## The density of FeCo2NiB2 (Cm) as a function of biaxial strain in the (010) plane: work so far

At which biaxial strain in the (010) plane does FeCo2NiB2 (Cm) reach a density of 8.21 g/cm³, within 0.02 g/cm³? We settle this with PBEsol calculations done in VASP 6.6.1. The setup allows runs at -2, -1, 0, +1 and +2 % only, and nothing in between.

Our first calculation was done at +2 %. It gives 8.13 g/cm³. Our current value was too low. Physics helps here: stretching a crystal usually lowers its density. That fixes the side of the next setting, +1 %, and the run there gave 8.21 g/cm³. The value is within the tolerance, and we stopped the search at this point, after two runs in total.